## Tuning the density of SiGeSn2O8 (Pm) by biaxial strain in the (001) plane

This section determines, by PBEsol calculations in VASP, the biaxial strain in the (001) plane for which the density of SiGeSn2O8 (Pm) is 6.176 g/cm³, within 0.008 g/cm³. The admissible settings for a run are limited to -1.5, -0.75, 0, +0.75 and +1.5 %.

The initial run is made at 0 % and gives 6.218 g/cm³. At this stage the result was too high. It is known that stretching a crystal usually lowers its density. Accordingly, the search moved to +1.5 %, where the calculated value was 6.142 g/cm³.

A linear estimate from the last two runs places the target near +0.83 %. The closest available setting is +0.75 %, which gives 6.179 g/cm³. This satisfies the tolerance. In total the search comprised three runs.